# Biaxial strain in the (0001) plane and the volume per atom of CaLiP (P-62m)

This section asks one question. What biaxial strain in the (0001) plane gives CaLiP (P-62m) a volume per atom of 19.418 Å³, within 0.040 Å³? Runs with PBEsol in Quantum ESPRESSO settle it. The calculations can be done at -1, 0, +1 and +2 % only.

The search begins at 0 %, with a result of 18.819 Å³. A value that is too low calls for a change of setting. Since stretching a crystal usually gives it more volume, the change went toward +2 %. This gave 19.411 Å³. This is close enough to the target of 19.418 Å³. The search stops here.